For SrAs2O6 (P-31m), the pressure is sought at which the mean nearest-neighbour distance comes to 1.9178 Å within 0.0010 Å. The runs use PET-OMat-S in UPET. Calculations are available only at the following settings: 0, 2, 4 and 8 GPa.

The search begins at 0 GPa, with a result of 1.9455 Å. Because pressure usually brings the atoms closer together and the value so far is too high, 4 GPa is the setting to try next. It gives 1.9306 Å. By a linear estimate, the target lies at about 7.4 GPa. The next run uses the nearest available setting, 8 GPa, and gives 1.9179 Å. The result meets the target of 1.9178 Å within the tolerance, so no further run is needed. The search took three runs.